### ScAlN2 (C2/m): the biaxial strain in the (001) plane for a given static permittivity

At which biaxial strain in the (001) plane does the static permittivity of ScAlN2 (C2/m) reach 41, within 1? Calculations with PBEsol in VASP answer this. Results can be obtained at 0, +1, +2 and +3 % only.

The first run is at +2 % and gives 53.

The value is above the target. With one point the direction is unknown. A second run at +1 % gives 44.

The last step went the right way, but not far enough. The next run goes further, to 0 %. It gives 41.

The result is close enough to the target. No further runs are needed.